Here, 13 crystals of space group Amm2 are candidates, and the task is to find one whose density is 6.0 g/cm³, within 0.2 g/cm³. Density is calculated for each in turn with PBEsol in VASP 6.6.1.

Each candidate's mean atomic mass is known beforehand and shown in the table below.

| candidate | mean atomic mass (u) |
|---|---|
| Pb10Te3Se3S4 | 141 |
| TiMoH | 48 |
| Sr3ZrHfSnO9 | 53 |
| AlGa2InSb4 | 96 |
| GdYGe2 | 98 |
| Mg7HgTe2Se6 | 69 |
| Ti3Ga2Ni3B | 52 |
| HfTi8 | 62 |
| TaNbMoP3 | 77 |
| Al2Ga2AsP3 | 45 |
| MgTaVO6 | 39 |
| Hf3NbN2 | 109 |
| Ni2Cu3Ag | 69 |

Among crystals of space group Amm2, a higher mean atomic mass has mostly gone with a higher density in earlier results. The search uses this as a guide. First, MgTaVO6 is calculated, giving 4.2 g/cm³. Since the result is too low, HfTi8 is chosen for its higher mean atomic mass (62 u). It gives 6.1 g/cm³. With the target of 6.0 g/cm³ met within the tolerance, this crystal is the one that was looked for.